Target: a mean nearest-neighbour distance of 1.927 Å, within 0.001 Å, for MgZn3O4 (Amm2). Setting varied: biaxial strain in the (010) plane. Method: PBEsol in VASP. No setting other than -3.6, -2.4, -1.2 and 0 % can be run.

The first run, at -1.2 %, gives 1.936 Å. The current value is too high, and stretching a crystal usually moves its atoms apart. This points to -3.6 % as the next setting. It gives 1.919 Å. Drawing a straight line through the last two points puts the target near -2.5 %. At -2.4 %, the nearest available setting, the value is 1.927 Å. That result meets the target of 1.927 Å within the tolerance. The search stops after three runs.

The runs, in the order performed, are as follows.

```
strain (%),mean nearest-neighbour distance (Å)
-1.2,1.936
-3.6,1.919
-2.4,1.927
```